# Selecting from aluminium vacancies by defect formation energy

The question is which of 14 aluminium vacancies has a defect formation energy of 7.5 eV, within 0.4 eV. The defect formation energy is calculated for one candidate at a time with PET-OMat-S+D3(BJ) in UPET. Each candidate's outward shift of the neighbours, known from earlier calculations, appears in the following table.

```json
[
  {"candidate": "Al4AsP3", "crystal structure": "Cm", "defect": "Al vacancy (site 2 of 4), cell of 31 atoms", "mean outward shift of neighbours (Å)": -0.135},
  {"candidate": "Al3GaO6", "crystal structure": "R3", "defect": "Al vacancy (site 3 of 3), cell of 69 atoms", "mean outward shift of neighbours (Å)": 0.146},
  {"candidate": "Al2SeS", "crystal structure": "–", "defect": "Al vacancy (next to 1 Al and 3 Se), sheet, cell of 35 atoms", "mean outward shift of neighbours (Å)": -0.695},
  {"candidate": "AlGa3As3P", "crystal structure": "Pm", "defect": "Al vacancy, cell of 31 atoms", "mean outward shift of neighbours (Å)": -0.289},
  {"candidate": "Al4GaInN6", "crystal structure": "Cm", "defect": "Al vacancy (site 2 of 4), cell of 35 atoms", "mean outward shift of neighbours (Å)": 0.197},
  {"candidate": "Al4GaP5", "crystal structure": "Imm2", "defect": "Al vacancy (site 1 of 2), cell of 29 atoms", "mean outward shift of neighbours (Å)": -0.177},
  {"candidate": "Al6As5P", "crystal structure": "Cm", "defect": "Al vacancy (site 3 of 4), cell of 35 atoms", "mean outward shift of neighbours (Å)": -0.227},
  {"candidate": "Al4GeO8", "crystal structure": "C2/m", "defect": "Al vacancy (4-fold site), cell of 25 atoms", "mean outward shift of neighbours (Å)": 0.132},
  {"candidate": "NaAlSi2O6", "crystal structure": "C2/c", "defect": "Al vacancy, cell of 39 atoms", "mean outward shift of neighbours (Å)": 0.193},
  {"candidate": "AlSbSe3", "crystal structure": "P3m1", "defect": "Al vacancy, cell of 34 atoms", "mean outward shift of neighbours (Å)": -0.032},
  {"candidate": "Al2AsP", "crystal structure": "R3m", "defect": "Al vacancy (next to 1 As and 3 P), cell of 27 atoms", "mean outward shift of neighbours (Å)": -0.164},
  {"candidate": "AlH3", "crystal structure": "Fd-3m", "defect": "Al vacancy, cell of 63 atoms", "mean outward shift of neighbours (Å)": -0.147},
  {"candidate": "Al8Se5S3", "crystal structure": "P3m1", "defect": "Al vacancy (site 3 of 8), cell of 47 atoms", "mean outward shift of neighbours (Å)": -0.680},
  {"candidate": "ScAlInN3", "crystal structure": "P3m1", "defect": "Al vacancy, cell of 23 atoms", "mean outward shift of neighbours (Å)": 0.136}
]
```

Earlier results for aluminium vacancies show that those with a larger outward shift of the neighbours mostly have a higher defect formation energy, and this guides the choice.

The search opens with the Al vacancy in Al6As5P, which gives 4.4 eV.

The value lies below the target, so the search turns to a larger outward shift of the neighbours and takes the Al vacancy in AlSbSe3, at −0.032 Å. This gives 1.8 eV.

Contrary to expectation, the value for the Al vacancy in AlSbSe3 is further from the target, showing that the outward shift of the neighbours is not the only factor. The search continues from here. With the result too low, the Al vacancy in Al4GaInN6 is chosen for its larger outward shift of the neighbours of 0.197 Å. It yields 9.5 eV.

A straight line through the last two results puts the target at an outward shift of the neighbours of about 0.138 Å. Of those left, the Al vacancy in ScAlInN3 comes nearest (0.136 Å), and it gives 7.5 eV.

Its value matches the target of 7.5 eV within the tolerance, so the search ends here.